This memo describes a search among 11 crystals of space group Pmc2_1 for one with a refractive index of 1.675, within 0.050. Candidates are calculated one by one with PBEsol in VASP. Values of the band gap from earlier calculations are available for all candidates and are tabulated below.

```
candidate,band gap (eV)
ScBN2,1.213
MgZnSe2,1.811
LiHS,3.314
AlCdNO,0.774
ZnBeS2,3.127
KHS,3.038
Al2AsP,1.559
ZnBeTe2,1.572
GaAlN2,2.985
TiSiO4,3.728
NaHS,3.034
```

For crystals of space group Pmc2_1, earlier results indicate that the refractive index is mostly lower where the band gap is larger. This trend is used to select the next candidate. Starting with Al2AsP, the calculation yields a refractive index of 2.997. With the result too high, a candidate with a larger band gap is selected, namely TiSiO4 at 3.728 eV. It yields 1.654. This crystal matches the target of 1.675 within the tolerance. The search ends after two runs.